# Finding the biaxial strain in the (0001) plane at which GaInAsP (P3m1) reaches a target mean nearest-neighbour distance

At which biaxial strain in the (0001) plane the mean nearest-neighbour distance of GaInAsP (P3m1) comes to 2.4591 Å, within 0.0020 Å, is settled here by calculations with r2SCAN+D3(BJ) in VASP 6.6.1. Within this work, runs are possible at 0, +1, +2 and +3 % and at no other settings.

At +3 %, the first run yields 2.4779 Å.

It is known that stretching a crystal usually moves its atoms apart. With the present value too high, the next run therefore uses +2 %, which yields 2.4716 Å.

From a straight line through the last two points, about 0.0 % should reach the target. Running at the nearest setting, 0 %, gives 2.4562 Å.

The results at 0 % and +2 % lie on either side of the target. A run at +1 %, between them, yields 2.4640 Å.

The search ends without a match. Between 0 % and +1 %, which are neighbours among the available settings, the result passes the target of 2.4591 Å, yet both values stay outside the tolerance. Of the two, 0 % comes closest, at 2.4562 Å, and linear interpolation places the target near +0.4 %.